To find which of 13 crystals that contain tantalum reaches a phonon-limited resistivity at 300 K of 17.12 μΩ cm within 0.70 μΩ cm, the candidates are calculated one by one with PBEsol in the unnamed plane-wave code.

Listed in the following table is the Drude plasma energy of each candidate, as obtained in earlier calculations.

| candidate | Drude plasma energy (eV) |
|---|---|
| Ta2Al3Ni (R-3m) | 3.5 |
| TaNbMo2 (P4/mmm) | 8.1 |
| TaMo2CN2 (P-6m2) | 4.3 |
| TaNbVN3 (P-6) | 2.8 |
| TaAl5 (R32) | 3.8 |
| TaAlCuAg (P4mm) | 4.8 |
| ZrTa2C3 (P-3m1) | 6.3 |
| TiTaAl2 (Pmmm) | 5.1 |
| Ta2PtRu (I4/mmm) | 6.3 |
| Ta2Nb2CN (P3m1) | 5.0 |
| TaNbW2 (P4/mmm) | 8.2 |
| TaNb2W (Heusler) | 8.7 |
| TaSiP (P4/nmm) | 2.7 |

Among crystals that contain tantalum, a higher Drude plasma energy has mostly gone with a lower phonon-limited resistivity at 300 K in earlier results, and the choice of candidates follows this.

1. With Ta2Nb2CN as the first candidate, the result is 19.13 μΩ cm.
2. Since the value is too high, a crystal with a higher Drude plasma energy is chosen next. This is TiTaAl2, with 5.1 eV, and it gives 18.14 μΩ cm.
3. With the value too high, ZrTa2C3 follows, having a higher Drude plasma energy of 6.3 eV. It gives 17.15 μΩ cm.

Here the tolerance is met, and this crystal is the one that was looked for.